The aim is to find the share of As replaced by P at which Ga2SbAs (P3m1) has a mean nearest-neighbour distance of 2.456 Å, within 0.003 Å. Each run is an r2SCAN calculation in the unnamed plane-wave code. Runs can only be done at 0, 33.3, 66.7 and 100 %.

At 100 %, the first value is 2.443 Å. The result of the first run, taken at an end of the available settings, is too low. This leaves the settings on one side only. With 33.3 %, the calculation gives 2.473 Å. A straight line through the last two runs reaches the target at about 71 %. The nearest available setting is 66.7 %, which gives 2.457 Å. That lies within the tolerance around the target of 2.456 Å. The search stops here.